### Searching among films with (001) faces for a prescribed electron affinity

We search 15 films with (001) faces for one with an electron affinity of 4.3 eV to within 0.1 eV, computing each candidate in turn with HSE06@PBE in GPAW. Before the calculations, each crystal structure was relaxed with PBE.

Earlier calculations give the band gap of each candidate:

```
candidate     crystal structure                     film  band gap (eV)
NaSb(001)                P2_1/c                   11.2 Å           1.31
ZnO(001)              rock salt                   10.8 Å           2.33
MgH2(001)                rutile                   15.0 Å           4.46
GeSnO4(001)              P2_1/c                    5.0 Å           2.33
CsAgCl2(001)               Cmcm                    8.7 Å           4.20
MgCdS2(001)                   –  10 Å, Cd at the surface           1.16
CaSe(001)             rock salt                   14.9 Å           3.33
ZnAs(001)                  Pbca                    3.8 Å           1.60
Si(001)                 diamond          5.5 Å, H-capped           2.73
PbS(001)              rock salt                   15.1 Å           1.28
AlGaO3(001)                C2/m                   16.8 Å           3.24
AlPO4(001)                 P2_1                    4.5 Å           7.36
CaMoO4(001)              I4_1/a                   11.6 Å           5.15
CaO(001)              rock salt                    4.8 Å           4.01
PbCO3(001)                 Pnma                   12.8 Å           5.00
```

Earlier results for films with (001) faces show that a larger band gap mostly goes with a smaller electron affinity, which guides the choice of candidates.

We start with MgH2(001), which gives 1.7 eV.

This is too low, so a crystal with a smaller band gap follows: MgCdS2(001), with 1.16 eV. It gives 4.2 eV.

MgCdS2(001) meets the target with 4.2 eV, after two runs.